Screening of crystals of three elements for a given density

Task: find which of 14 crystals of three elements has a density of 8.121 g/cm³, within 0.300 g/cm³. The density is calculated for one candidate at a time with PBE in CP2K. Candidates and their known mean atomic masses:

```
candidate	structure	mean atomic mass (u)
PbTiO3	cubic perovskite	60.61
Ta2CdMo	Heusler	142.56
NiWMo2	Cmm2	108.61
RuWO5	Amm2	52.13
KNbO3	R-3	36.00
TiSiGe	C2/c	49.53
Pb3SeS2	P3m1	127.45
TaNbN2	Imm2	75.47
Sc3GaO6	R-3	30.06
ZrCo3B2	P6/mmm	48.27
Co4Si3Ge	R3	49.08
CoNi2Si6	P-3m1	38.31
NbAlCo2	P4/mmm	59.44
Hf2InS3	P-3m1	94.66
```

For crystals of three elements, earlier results link a higher mean atomic mass to a mostly higher density. The next candidate is chosen on that basis.

The search begins with ZrCo3B2, for which the result is 7.799 g/cm³. Since the result is below target, RuWO5 is chosen for its higher mean atomic mass of 52.13 u. It gives 6.615 g/cm³. The result for RuWO5 moved away from the target, against the rule of thumb. Mean atomic mass is therefore not the only factor. The search continues. Since the result is below target, TaNbN2 is chosen for its higher mean atomic mass of 75.47 u. It gives 11.514 g/cm³. A straight line through the two latest points meets the target near a mean atomic mass of 59.30 u, so NbAlCo2 (59.44 u) is chosen. Result: 7.640 g/cm³. By a linear estimate the target corresponds to a mean atomic mass of about 61.43 u. The nearest remaining candidate, PbTiO3 (60.61 u), gives 7.990 g/cm³. The value agrees with 8.121 g/cm³ within tolerance, which identifies this crystal as the one being searched for.